At which strain along [001] under uniaxial stress does the uniaxial stress of YRu2P2 (I4/mmm) come to -2.119 GPa, within 0.400 GPa? Calculations with PET-OMat-S in UPET 0.3.1 are used to answer this. Runs can be performed at -2, -1, +1 and +2 %, and at no other setting.

The search starts at +2 %, with a result of 3.341 GPa. It is known that more stretching needs more tensile stress. As the value was too high, the search moved to +1 %, and the result was 2.054 GPa.

A straight line through the last two runs reaches the target at about -2.2 %. The nearest available setting is -2 %, which gives -4.492 GPa. A linear estimate based on the last two runs points to about -0.9 %, and the nearest available setting, -1 %, yields -2.218 GPa. This is within the tolerance, and the search was stopped after four runs.